Exercise: search 8 crystals of two elements for a Young's modulus of 70.39 GPa. The tolerance is 10.00 GPa. We calculate one candidate at a time with non-SCC DFTB in DFTB+. Before starting, we collect the volume per atom of each candidate. These results come from earlier calculations and appear in the table below.

| candidate | structure | volume per atom (Å³) |
|---|---|---|
| Si3N4 | P6_3/m | 10.5 |
| SiO2 | P3_121 | 12.3 |
| SiO2 | rutile | 7.5 |
| SiC | zinc blende | 10.5 |
| SiC | wurtzite | 10.6 |
| SiC | P6_3mc | 10.5 |
| Si3N4 | I-43d | 9.5 |
| SiO2 | P3_221 | 12.3 |

For crystals of two elements, earlier results link the volume per atom to the Young's modulus. A larger volume per atom mostly comes with a lower Young's modulus. The search follows this trend.

We start with SiC (wurtzite). The calculation gives 424.72 GPa. That value is too high. A larger volume per atom should help, so we try SiO2 (P3_121) (12.3 Å³). The result is 71.72 GPa. This is within the tolerance. So this crystal is the one we were looking for.